Among 11 iodine-doped crystals, we seek one with a substitution energy of 1.395 eV to within 0.070 eV, calculating the substitution energy with r2SCAN+D3(BJ) in the unnamed plane-wave code for one candidate at a time.

The table below gives the change in volume per atom of each candidate, taken from previous calculations.

| candidate | crystal structure | defect | change in volume (%) |
|---|---|---|---|
| HfTe2 | CdI2 type | I-doped, cell of 27 atoms | 0.358 |
| Bi3Te2S | P-3m1 | I-doped, cell of 36 atoms | 2.922 |
| ZrHfTe2Se2 | P3m1 | I-doped, cell of 24 atoms | 1.354 |
| HfSe2 | CdI2 type | I-doped, cell of 27 atoms | 1.661 |
| Cu2ZnSnS4 | I-4 | I-doped, cell of 32 atoms | 3.100 |
| Hf4TaTe4S6 | P-3m1 | I-doped, cell of 60 atoms | -0.015 |
| Hf3Te4S2 | P3m1 | I-doped, cell of 36 atoms | -0.280 |
| GaInTeSe | R3m | I-doped, cell of 28 atoms | 0.857 |
| V2Se | P4/nmm | I-doped, cell of 24 atoms | 3.807 |
| Zr2TeSe2S | P3m1 | I-doped, cell of 48 atoms | -0.296 |
| Bi3Se4 | R-3m | I-doped, cell of 28 atoms | 2.074 |

Previous results for iodine-doped crystals reveal a positive correlation: those with a larger change in volume per atom mostly exhibit a higher substitution energy. This informs the order of evaluation.

The search starts with I-doped V2Se, yielding 1.672 eV. As this exceeds the target, a crystal with a smaller change in volume per atom is chosen next: I-doped Cu2ZnSnS4, with 3.100 %, which gives 1.440 eV. As this matches the target within the tolerance, the crystal sought has been found and the search terminates.